## Which of the films that contain zinc has the wanted ionisation energy

Among 8 films that contain zinc, we search for an ionisation energy of 5.27 eV, with a tolerance of 0.03 eV. The ionisation energy is calculated for one candidate after another, with RPBE in SIESTA 5.4.2. The structures used here come from an earlier relaxation with PBE. Below is the band gap of each candidate. These numbers are from earlier calculations.

| candidate | crystal structure | film | band gap (eV) |
|---|---|---|---|
| ZnS(11-20) | P6_3mc | 3.8 Å | 3.61 |
| La2ZnP2Te(11-20) | P-6m2 | 6.9 Å | 0.78 |
| Mg2ZnCdS4(11-20) | P3m1 | 6.0 Å | 2.90 |
| Zn5Se2S3(11-20) | R3m | 5.9 Å | 2.85 |
| Mg2Zn2HgTe5(11-20) | R3m | 9.1 Å | 1.85 |
| MgZn4Te5(11-20) | R3m | 8.8 Å | 2.21 |
| Mg2ZnHgTe4(11-20) | R3m | 11.4 Å | 1.69 |
| ZnSiN2(11-20) | P3m1 | 4.6 Å | 1.19 |

The choice was guided by earlier results for films that contain zinc. In that group, those with a larger band gap mostly have a higher ionisation energy.

1. We start with La2ZnP2Te(11-20). The result is 3.74 eV.
2. That value is too low. We move to a larger band gap and take Zn5Se2S3(11-20), whose band gap is 2.85 eV. The result is 6.01 eV.
3. We draw a straight line through the last two results. It meets the target at a band gap of about 2.18 eV. The nearest remaining crystal is MgZn4Te5(11-20) (2.21 eV). Its result is 5.29 eV.

With 5.29 eV, MgZn4Te5(11-20) meets the target. The search took three runs in total.